Calculations with MACE-MPA-0 in MACE 0.3.16 were used to find the pressure giving Zr3HfSe8 (P-43m) a mean nearest-neighbour distance of 2.656 Å, within 0.001 Å. No runs were possible between or beyond the listed settings, which were 0, 0.5, 1 and 2 GPa.

The first run, at 2 GPa, gave 2.645 Å. With the value so far too low, the search moved to the side indicated by the physics, because pressure usually brings the atoms closer together. The run at 0.5 GPa gave 2.656 Å. The result fell within the tolerance, and no further runs were needed.